The search covers 12 crystals of space group P6_3/mmc. Target: a Young's modulus of 337.8 GPa, tolerance 10.0 GPa. Each candidate is calculated separately with PET-OMAD-S in UPET 0.3.1. For each candidate, mean nearest-neighbour distance is already available from earlier calculations:

\begin{tabular}{lr}
\hline
candidate & mean nearest-neighbour distance (Å) \\
\hline
V4InC3 & 2.130 \\
Ti3Ga & 2.763 \\
BaLiAs & 2.910 \\
Ti3GaC2 & 2.205 \\
KCuTe & 2.886 \\
Li2CuAs & 2.491 \\
CsNa2 & 4.039 \\
TiGe & 2.492 \\
RuMoN2 & 2.129 \\
Ti2Al3C4 & 2.037 \\
SiGe3C2 & 2.234 \\
InSiB & 2.386 \\
\hline
\end{tabular}

Earlier results for crystals of space group P6_3/mmc show that a larger mean nearest-neighbour distance mostly goes with a lower Young's modulus. This guides the choice among crystals of space group P6_3/mmc.

The search starts with CsNa2, which gives 5.8 GPa.

The last value is too low. Moving to a smaller mean nearest-neighbour distance, the next candidate is TiGe, with 2.492 Å. It gives 51.9 GPa.

To raise the value, a crystal with a smaller mean nearest-neighbour distance is taken: Ti2Al3C4, at 2.037 Å. Its result is 342.1 GPa.

This crystal meets the target of 337.8 GPa within tolerance. The search ends after three runs.